Search over biaxial strain in the (0001) plane for a given density of ScGaIn2O6 (R3)

Aim: find the biaxial strain in the (0001) plane at which the density of ScGaIn2O6 (R3) reaches 6.535 g/cm³, within 0.010 g/cm³. Calculations with LDA in CP2K answer this. Runs are possible only at -3.6, -2.4, -1.2 and 0 %.

The search starts at 0 %. The result is 6.387 g/cm³.

The value so far is too low. Since stretching a crystal usually lowers its density, the next setting is -1.2 %. It gives 6.462 g/cm³.

Drawing a straight line through the last two results points to about -2.4 %. The next run is at -2.4 %, the nearest possible. It gives 6.538 g/cm³.

This is close enough. The search stops.